# Searching sheets that contain sulfur for a target minimum direct gap

Which of 12 sheets that contain sulfur reaches a minimum direct gap of 1.344 eV, within 0.060 eV? We answer by computing candidates in turn with WC in GPAW.

The following table lists the mean nearest-neighbour distance of every candidate from earlier calculations.

```
candidate,mean nearest-neighbour distance (Å)
Sn2SeS,2.62
Ga6TeSe3S2,2.43
Sb2S3,2.70
In6TeSe3S2,2.61
Al2SeS,2.38
Bi2S3,2.77
Ga2SeS,2.41
BiSbS3,2.72
PdS2,2.17
ZrPtS4,2.44
HfPtS4,2.43
Cd2SeS,2.67
```

The choice of candidates follows a trend in earlier results for sheets that contain sulfur. There, a larger mean nearest-neighbour distance mostly comes with a smaller minimum direct gap. Our first candidate, Al2SeS, yields 2.625 eV. This exceeds the target. The next candidate has a larger mean nearest-neighbour distance. We choose Bi2S3, with 2.77 Å, which yields 1.368 eV. It matches 1.344 eV within the tolerance. The search ends after two runs.